As2Te3 (single layer): finding the biaxial strain in its plane that gives a chosen electron affinity

At what biaxial strain in its plane does the electron affinity of As2Te3 (single layer) reach 4.646 eV, within 0.020 eV? Calculations with LDA+SOC in GPAW answer this question. Before these calculations, the structures were relaxed with PBEsol. The settings open to calculation are -0.8, 0, +0.8 and +1.6 %.

A first calculation at 0 % gives 4.436 eV.

The value falls short of the target. To learn the direction, we try +1.6 %, which gives 4.640 eV. This meets the target of 4.646 eV within the tolerance. The search stops after two runs.